**Identification among films that contain oxygen of a crystal with a given electron affinity**

The question addressed here is which of 15 films that contain oxygen reaches an electron affinity of 3.08 eV, with a tolerance of 0.10 eV. It is answered by calculating the electron affinity with LDA in GPAW, candidate by candidate.

For each candidate, the band gap is available from earlier work and appears in the table below.

```
candidate      crystal structure                    film  band gap (eV)
Si2N2O(110)                    –  14 Å, N at the surface           3.73
SiO2(110)                 C222_1                   4.3 Å           5.54
HfTiO4(010)                   Pc                   4.9 Å           3.44
YTaO4(010)                  P2/c                   5.4 Å           4.71
ZrHfO4(110)               I4_1/a                   3.5 Å           3.59
YClO(101)                 P4/nmm                   9.9 Å           4.21
Ta2O5(001)                  C2/m                  13.8 Å           2.06
SiPbO4(100)               Pmn2_1                   6.0 Å           0.38
MgZnO2(11-20)               R-3m                   4.5 Å           0.30
HfO2(100)               P4_2/nmc                   8.8 Å           3.26
RbScO2(11-20)               R-3m                   8.0 Å           2.37
AlGaO3(001)                 C2/m                  11.0 Å           1.53
ScTaO4(001)                 P2/c                   5.1 Å           2.81
MgGeO3(11-20)                R-3                   4.9 Å           2.72
ZrSiO4(110)             I4_1/amd                   7.0 Å           4.30
```

In earlier results for films that contain oxygen, those with a larger band gap have, for the most part, a smaller electron affinity. The selection of candidates takes this into account.

Calculated first, ZrSiO4(110) gives an electron affinity of 3.77 eV. Too high, so YTaO4(010) is tried next, with a larger band gap of 4.71 eV. Its result is 3.25 eV. That is too high, so the next candidate has a larger band gap: SiO2(110), at 5.54 eV. It gives 3.08 eV. This is close enough to the target of 3.08 eV, and the search concludes with this crystal after three runs.